At which biaxial strain in the (0001) plane does the band gap of CuScO2 (P6_3/mmc) reach 4.390 eV, within 0.009 eV? Calculations with GLLB-SC in GPAW answer this. The crystal structures had been relaxed beforehand with PBE. Calculations can be done at -1.6, -0.8, 0, +0.8 and +1.6 % and at no other setting.

The first value, obtained at 0 %, is 4.316 eV.

The value is too low. Since a single run does not show the direction, a second one follows at +1.6 % and gives 4.414 eV.

The target lies between the results at 0 % and +1.6 %, so the next run is at +0.8 %, between them. It gives 4.367 eV.

No available setting meets the target. The target of 4.390 eV falls between the results of the neighbours +0.8 % and +1.6 %, neither of which is close enough, and the nearer one is +0.8 % at 4.367 eV. Linear interpolation places the target at about +1.19 %.